We asked at which biaxial strain in its plane the band gap of ZrTiPtS6 (single layer) reaches 0.861 eV, to within 0.007 eV, and answered this with PBE+SOC calculations in GPAW 26.7.0. Before these calculations, the structures were relaxed with a different method, r2SCAN. Only the settings 0, +0.75, +1.5 and +3 % are accessible in these calculations.

At +1.5 %, the first calculation yields 0.934 eV. Because the value is too high and one run gives no direction, we made a second run at +0.75 %. This yields 0.899 eV. A straight line through the last two runs reaches the target at about -0.06 %. The nearest available setting is 0 %, which gives 0.861 eV. The result falls within the tolerance, which completes the search after three runs.